For VCu3Se4 (P-43m), which share of Se replaced by S gives a lattice parameter a of 5.5230 Å, within 0.0100 Å? Each run is a PBEsol calculation in VASP. The calculations can be done at 0, 25, 50, 75 and 100 % and at no other setting.

Start at 25 %. Result: 5.4674 Å. This is too low. One run does not show the direction. A second run at 75 % gives 5.3684 Å.

The value moved away from the target. A run on the other side, at 0 %, gives 5.5163 Å. The tolerance is met. The search stops here.